Band gap of SrSe (rock salt) as a function of biaxial strain in the (001) plane

For SrSe (rock salt), the biaxial strain in the (001) plane is sought that gives a band gap of 2.064 eV, with a tolerance of 0.010 eV. All runs use optB88-vdW in VASP. The available settings are limited to -3.6, -2.4, -1.2 and 0 %, and each run uses one of these.

Starting at 0 %, the calculation yields 2.215 eV. The first run used an end setting of the range and its result was too high, so only settings on one side remain. The next is −2.4 %, which gives 2.095 eV. Not far enough yet. The next setting, −3.6 %, lies further in the same direction and returns 2.027 eV. The target of 2.064 eV falls between the results for −3.6 % and −2.4 %, which are neighbouring settings, and no available setting lies between them. Both results miss the tolerance. The better of the two is −2.4 %, with 2.095 eV, and a straight-line estimate puts the target at about −2.9 %.